At which strain along [001] under uniaxial stress does the volume per atom of TiN (rock salt) come to 9.194 Å³, within 0.020 Å³? We find out with PBEsol in Quantum ESPRESSO. Only a fixed set of settings is available: -3, -1.5, 0, +1.5 and +3 %.

The first run, at +3 %, gives 9.480 Å³.

Physics points the way here: stretching a crystal usually gives it more volume. With the value too high, we pick 0 %. The result is 9.287 Å³.

Fit a straight line to the last two points. It predicts the target at about -1.4 %. At -1.5 %, the nearest setting, we obtain 9.191 Å³.

This meets the target of 9.194 Å³. The search ends.